**Finding the biaxial strain in the (10-10) plane that gives WMoN2 (P-3m1) the right Fermi velocity**

This search looks for the biaxial strain in the (10-10) plane that brings the Fermi velocity of WMoN2 (P-3m1) to 7.54 ×10⁵ m/s, to within 0.03 ×10⁵ m/s, using PBEsol in Quantum ESPRESSO. Because runs can only be performed at -1, 0, +1 and +2 %, the question comes down to choosing among these settings.

The first run, at 0 %, gives 7.47 ×10⁵ m/s. This result is below the target, and one run alone cannot show which way the setting should move, so the next run is made at -1 %, giving 7.55 ×10⁵ m/s. At -1 %, with 7.55 ×10⁵ m/s, the target is reached after two runs. Interpolation suggests that precisely 7.54 ×10⁵ m/s corresponds to a setting of about -0.88 %.